Exercise: screening crystals that contain zinc by bulk modulus

We look for a crystal with a bulk modulus of 159 GPa, give or take 5 GPa, among 13 crystals that contain zinc. The calculations use SevenNet-l3i5 in SevenNet and are done for one candidate at a time. Before the search, we gather the formation energy of each candidate from earlier calculations into a table.

```
candidate     structure  formation energy (eV/atom)
Zn4CdCuO6            Cm                     -1.1474
Zn2Cd2Te3Se         R3m                     -0.5064
Li2Zn2GaSb           Pm                     -0.2759
Zn3CdSO3             Pm                     -1.0996
SrZnO2             R-3m                     -2.0040
Lu4Zn2CuIr         R-3m                     -0.5175
Zn3Si2GeP6         P31m                     -0.1930
ZnGeSbP      I2_12_12_1                     -0.0680
MgZnCdO3           P3m1                     -1.6402
Sc2ZnGeN4         P-6m2                     -0.6821
Zn2AlInO5      P6_3/mmc                     -1.9062
BaSrZnP2         Cmc2_1                     -0.9557
Mg2Zn2AgAu        P-6m2                     -0.2662
```

Among crystals that contain zinc, a higher formation energy mostly goes with a lower bulk modulus, according to earlier results. This helps us choose the next candidate.

Starting with Lu4Zn2CuIr, we find a bulk modulus of 84 GPa. The value falls short, which points to a crystal with a lower formation energy. For MgZnCdO3 (formation energy -1.6402 eV/atom) the calculation yields 149 GPa. A straight line through the last two results puts the target at a formation energy of about -1.8129 eV/atom. Of the remaining crystals, Zn2AlInO5 comes nearest (-1.9062 eV/atom), and it gives 155 GPa. This crystal meets the requirement, and we stop here after three runs.